Among 9 crystals that contain palladium, one is sought whose elastic constant C11 equals 114.66 GPa within 9.00 GPa. Each candidate is calculated in turn with HSE06 in the unnamed plane-wave code. Values of the mean nearest-neighbour distance for the candidates are known from earlier calculations and are collected below.

| candidate | structure | mean nearest-neighbour distance (Å) |
|---|---|---|
| In2Pd | antifluorite | 2.77 |
| In4CoPd | P4/mmm | 2.68 |
| AlPd3 | I4/mcm | 2.55 |
| SrCuPdGe2 | I-4m2 | 2.68 |
| NiPd2Sn | P4/mmm | 2.76 |
| CdPd | CsCl type | 2.82 |
| Sr2ZrPdO6 | Fm-3m | 2.14 |
| Ba2ZrPdO6 | Fm-3m | 2.18 |
| SrPdGe3 | I4mm | 2.67 |

Earlier results for crystals that contain palladium indicate that the mean nearest-neighbour distance and the elastic constant C11 mostly move in opposite directions. Candidates with a larger mean nearest-neighbour distance are therefore expected to have a lower elastic constant C11.

1. The first candidate is Ba2ZrPdO6, whose elastic constant C11 comes out as 329.55 GPa.
2. The result lies above the target, so the search turns to In4CoPd, whose mean nearest-neighbour distance of 2.68 Å is larger. Its calculated value is 138.22 GPa.
3. A straight line through the last two results places the target at a mean nearest-neighbour distance of about 2.74 Å. Of the remaining candidates, NiPd2Sn comes nearest, with 2.76 Å, and it gives 236.19 GPa.
4. The calculation for NiPd2Sn does not follow the expected trend and takes the result further from the target. This indicates that more than the mean nearest-neighbour distance is involved, and the search carries on. Because the last result is too high, the search moves to a crystal with a larger mean nearest-neighbour distance, namely CdPd (2.82 Å). The result is 109.64 GPa.

This crystal meets the target of 114.66 GPa within the tolerance, and the search ends after four runs.